Screening crystals that contain arsenic for a target Young's modulus

We searched among 14 crystals that contain arsenic for one with a Young's modulus of 83.0 GPa, within 3.0 GPa, calculating the Young's modulus with PET-MAD-S 1.6 in UPET 0.3.1 for one candidate at a time. The table below lists the mean nearest-neighbour distance of each candidate, as known from earlier calculations.

```json
[
  {"candidate": "AlIn3SbAs3", "structure": "Pmm2", "mean nearest-neighbour distance (Å)": 2.58},
  {"candidate": "SrCaAsBr", "structure": "P4/mmm", "mean nearest-neighbour distance (Å)": 3.05},
  {"candidate": "ThSc3As4", "structure": "Pm-3m", "mean nearest-neighbour distance (Å)": 2.84},
  {"candidate": "In4SbAsP2", "structure": "Pmm2", "mean nearest-neighbour distance (Å)": 2.62},
  {"candidate": "Al4Sb3As", "structure": "P3m1", "mean nearest-neighbour distance (Å)": 2.59},
  {"candidate": "Ga2In2SbAsP2", "structure": "Cm", "mean nearest-neighbour distance (Å)": 2.47},
  {"candidate": "Al2AsP", "structure": "P-3m1", "mean nearest-neighbour distance (Å)": 2.56},
  {"candidate": "Th4As3P", "structure": "Im-3m", "mean nearest-neighbour distance (Å)": 3.13},
  {"candidate": "AlIn2SbAs2", "structure": "P3m1", "mean nearest-neighbour distance (Å)": 2.58},
  {"candidate": "Al2Ga5InAs8", "structure": "Cm", "mean nearest-neighbour distance (Å)": 2.46},
  {"candidate": "CaMg2AsN", "structure": "C2/m", "mean nearest-neighbour distance (Å)": 2.25},
  {"candidate": "CaCd2As2", "structure": "P-3m1", "mean nearest-neighbour distance (Å)": 2.78},
  {"candidate": "Al5GaSb5As", "structure": "Pmm2", "mean nearest-neighbour distance (Å)": 2.61},
  {"candidate": "Ga2In2AsN3", "structure": "Pmm2", "mean nearest-neighbour distance (Å)": 2.11}
]
```

For crystals that contain arsenic, a larger mean nearest-neighbour distance has mostly been found alongside a lower Young's modulus in earlier results, which informed the order in which candidates were examined.

The search started with In4SbAsP2, whose Young's modulus comes out as 66.9 GPa. This is below the target, so we turned to a crystal with a smaller mean nearest-neighbour distance, namely Ga2In2SbAsP2 (2.47 Å), which gives 82.9 GPa. Its value matches the target of 83.0 GPa within the tolerance, so this is the crystal that was sought.